**Share of C replaced by B and the density of NbV2C3 (P-3m1)**

The target was a density of 6.0 g/cm³, within 0.1 g/cm³, for NbV2C3 (P-3m1), to be reached by choosing the share of C replaced by B. The calculations were done with RPBE in the unnamed plane-wave code. Runs were possible only at 0, 33.3, 66.7 and 100 %.

The search began at 33.3 %, which gave 6.2 g/cm³. Since the result was too high and a single run did not show the direction, 100 % was tried next. The value there was 5.8 g/cm³. A straight line through the last two runs reached the target at about 67 %. The nearest available setting was 66.7 %, which gave 6.0 g/cm³. This met the target within the tolerance. In all, three runs were made.

The table below lists all runs described above, in the order in which they were made.

| share replaced (%) | density (g/cm³) |
|---|---|
| 33.3 | 6.2 |
| 100 | 5.8 |
| 66.7 | 6.0 |